Among 10 crystals of space group P-62c, we look for one whose maximum atomic spin moment comes to 1.89 μB, with a tolerance of 0.30 μB. We compute the maximum atomic spin moment candidate by candidate, using PBE+U in VASP 6.6.1.

Earlier calculations give the volume per atom of each candidate, as listed below.

| candidate | volume per atom (Å³) |
|---|---|
| K3Fe2F9 | 16.0 |
| Gd3Ge4Sn | 23.6 |
| Gd3Si3Ge2 | 21.1 |
| Sr3V2PbO9 | 15.0 |
| CsK2Mn2F9 | 17.7 |
| BaBe2FeO4 | 12.5 |
| Sr3CaV2O9 | 14.0 |
| Eu3Si3Ge2 | 25.2 |
| K3V2F9 | 16.4 |
| CsK2Cr2F9 | 17.5 |

Earlier results show a trend for crystals of space group P-62c. When their volume per atom is larger, their maximum atomic spin moment is mostly larger as well, so I let this guide the choice. For the first candidate, Sr3V2PbO9, we obtain 0.00 μB. With the result below the target, we turn to a larger volume per atom. The candidate CsK2Mn2F9 has a volume per atom of 17.7 Å³ and gives 3.96 μB. From a linear estimate based on the last two results, we expect the target near a volume per atom of 16.3 Å³. The nearest remaining candidate is K3V2F9, at 16.4 Å³, which yields 1.89 μB. This ends the search: K3V2F9 gives 1.89 μB, close enough to the target, after three runs.